# Selecting from crystals of space group R3m that contain carbon by transverse speed of sound

Task: among 12 crystals of space group R3m that contain carbon, identify one whose transverse speed of sound is 2.423 km/s to within 0.100 km/s. The transverse speed of sound is obtained with GFN1-xTB calculations in tblite, one crystal at a time.

From earlier calculations, the volumes per atom of the candidates are as follows.

| candidate | volume per atom (Å³) |
|---|---|
| Si4SnC5 | 11.66 |
| Ge3C | 18.61 |
| Ge5Sn2C | 22.63 |
| Si3Ge3SnC | 20.33 |
| TiSi4C5 | 11.27 |
| Si4PbC5 | 12.32 |
| TiSi8SnC10 | 11.47 |
| GeSnC8 | 8.37 |
| GeSnC12 | 7.50 |
| NbSi3Ge3C | 18.79 |
| Si3Ge4Sn2C | 22.20 |
| Si6SnC | 19.77 |

Earlier results suggest that, for crystals of space group R3m that contain carbon, a larger volume per atom usually comes with a lower transverse speed of sound, so we choose accordingly. We begin with Si3Ge4Sn2C, which gives 2.291 km/s. Below target, so the next candidate has a smaller volume per atom. This is Si3Ge3SnC, at 20.33 Å³, giving 2.459 km/s. This crystal therefore meets the requirement, which ends the search.